# Tuning the film height of ZrHfSe2S2 (single layer) by biaxial strain in its plane

Calculations with SevenNet-l3i5, run in SevenNet 0.13.0, were set up to find the biaxial strain in its plane at which the film height of ZrHfSe2S2 (single layer) reached 3.260 Å, give or take 0.005 Å. Only a fixed set of settings was available for the simulations: -1.5, -0.75, 0, +0.75 and +1.5 %.

A first calculation at 0 % yielded 3.235 Å. Since the result fell short and a single run said nothing about the direction, -1.5 % was tried next. It gave 3.281 Å. According to a linear estimate from the last two points, the target lay at about -0.82 %. The run at -0.75 %, the nearest setting, gave 3.258 Å. The value was within the tolerance of the target, which ended the search after three runs.